**Crystals that contain lithium: screening by elastic constant C11**

The elastic constant C11 of 16 crystals that contain lithium is calculated one candidate at a time, with SevenNet-0 in SevenNet, until one comes within 5 GPa of 121 GPa.

For each candidate, the volume per atom has been determined in earlier calculations:

\begin{tabular}{lr}
\hline
candidate & volume per atom (Å³) \\
\hline
LiScF4 (R-3m) & 11.46 \\
Li3ZnSn (R3m) & 17.00 \\
Li16Sb2N8O (R-3) & 10.00 \\
LiTaO3 (R3c) & 10.88 \\
LiTaTe2 (P6\_3/mmc) & 23.23 \\
CaLi4CdSi2 (R-3m) & 16.82 \\
LiMgBi (half-Heusler) & 24.05 \\
LiTaNbAgO6 (R3) & 12.04 \\
Li7TiO6 (R3) & 9.33 \\
Li2Cu4BiAsO8 (P4mm) & 12.39 \\
LiLaSb2 (P4/nmm) & 26.67 \\
LiMg2Cd3O8 (R3m) & 13.16 \\
LiSn2BiO6 (R3) & 13.01 \\
Li3As (Fm-3m) & 14.33 \\
K2Li2Ta3NbO12 (R3) & 12.82 \\
LiCuSi (P-62m) & 13.84 \\
\hline
\end{tabular}

For crystals that contain lithium, a larger volume per atom has in earlier results usually been accompanied by a lower elastic constant C11. The next candidate was selected accordingly. For the first candidate, LiTaO3, the elastic constant C11 comes out as 197 GPa. The result lies above the target, so Li3ZnSn, whose volume per atom is larger at 17.00 Å³, is calculated next. It yields 66 GPa. A linear estimate from the last two results places the target near a volume per atom of 14.43 Å³. The closest remaining candidate is Li3As (14.33 Å³), which gives 55 GPa. For Li3As, the value departs from the target against the expected trend. This shows that other factors besides the volume per atom play a part. The search continues. Since the result is too low, LiScF4 is chosen next for its smaller volume per atom of 11.46 Å³. Its calculated value is 131 GPa. By a straight line through the last two points, the target corresponds to a volume per atom of about 11.84 Å³. LiTaNbAgO6, with 12.04 Å³, is the closest of the remaining crystals and gives 163 GPa. The calculation for LiTaNbAgO6 moved the result away from the target, in contradiction to the rule of thumb. The volume per atom alone does not decide the outcome, and further candidates are calculated. Since the result is too high, LiMg2Cd3O8 is chosen next for its larger volume per atom of 13.16 Å³. Its calculated value is 119 GPa. As the result lies within the tolerance, the search ended with this crystal.